Let's find which biaxial strain in the (0001) plane brings the mean nearest-neighbour distance of Ta9Co2S6 (P-62m) to 2.4584 Å, within 0.0004 Å. The calculations use SevenNet-0 in SevenNet. The set of possible runs is limited to -1.5, -0.75, 0, +0.75 and +1.5 %.

Starting at 0 %, the result is 2.4622 Å. The value so far is too high. We know that stretching a crystal usually moves its atoms apart, so the next setting should lie on the side that corrects this. That points to -0.75 %, which gives 2.4605 Å.

If we draw a straight line through the last two runs, it reaches the target at about -1.68 %. The nearest setting we can use is -1.5 %, and that gives 2.4587 Å. That is within the tolerance, so the search ends here, after three runs.

Here are all the runs described above, in the order they were made.

| strain (%) | mean nearest-neighbour distance (Å) |
|---|---|
| 0 | 2.4622 |
| -0.75 | 2.4605 |
| -1.5 | 2.4587 |